# Setting the volume per atom of SiC (wurtzite) by varying the pressure

We ask at which pressure the volume per atom of SiC (wurtzite) reaches 10.07 Å³, within 0.01 Å³. We answer this with r2SCAN calculations in VASP 6.6.1. Calculations are available only at 0, 2, 4 and 6 GPa.

The initial setting is 0 GPa. It yields 10.32 Å³. The result to date is too high. The next step follows from the fact that pressure lowers the volume per atom. Setting 4 GPa gives 10.15 Å³. The last two runs define a straight line. This line meets the target at about 5.9 GPa. We use 6 GPa, the nearest available setting, and obtain 10.07 Å³. It matches 10.07 Å³ within the tolerance. The search ends after three runs.